At what pressure does the width of the top valence band of GaN (wurtzite) reach 3.26 eV, within 0.02 eV? We answer this with LDA calculations in the unnamed plane-wave code. Calculations can only be run at the following settings: -2, -1, 0, 0.9, 2.1, 4.5, 9, 15, 22.5 and 30 GPa.

The run at 0 GPa comes out at 2.92 eV. The value is below the target. With only one point the direction is unclear, so a second run at 9 GPa was made, giving 3.06 eV.

From the last two runs, a linear estimate gives roughly 21.86 GPa. The run at 22.5 GPa, the closest available, yields 3.26 eV. That falls within the tolerance, which ends the search after three runs.